Adjustment of strain along [0001] under uniaxial stress to reach a chosen uniaxial stress for SiC (wurtzite)

This section determines the strain along [0001] under uniaxial stress at which the uniaxial stress of SiC (wurtzite) reaches 1.403 GPa, within 0.300 GPa. The answer is obtained from Vashishta calculations in LAMMPS 22 Jul 2025. The available runs are restricted to the settings -1, -0.5, +0.5 and +1 %.

The search starts at -1 %, where the result is -2.912 GPa. The last value was too low. Because more stretching needs more tensile stress, the search continued at +0.5 %, where the value is 1.493 GPa.

With this result the target of 1.403 GPa is met within the tolerance, and the search ends. An interpolation between the runs gives about +0.469 % for exactly 1.403 GPa.